At which pressure does the bulk modulus of Mg2Ge (antifluorite) reach 62.3 GPa within 0.9 GPa? Determined by calculations with PBE in VASP 6.6.1. The available settings are limited to 0, 1.5, 3 and 4.5 GPa.

At 0 GPa: 50.3 GPa. 3 GPa is tried next, as the first run, made at the outermost setting, came out too low and left settings on one side only. Result: 62.8 GPa. That matches 62.3 GPa within tolerance, and the search stops here, after two runs. Exactly 62.3 GPa lies at about 2.88 GPa, interpolated between runs.